For HgSiN2 (P3m1), we want the pressure that gives a volume per atom of 12.4 Å³ within 0.1 Å³. Calculations with r2SCAN in the unnamed plane-wave code settle this. We can run the calculations at 0, 2.5, 5, 7.5 and 10 GPa, and at no other settings.

The first run, at 5 GPa, gives 11.9 Å³. The current result is too low. We know that pressure lowers the volume per atom, so we move to 0 GPa, and the value there is 12.3 Å³. This is within the tolerance, so the search ends here.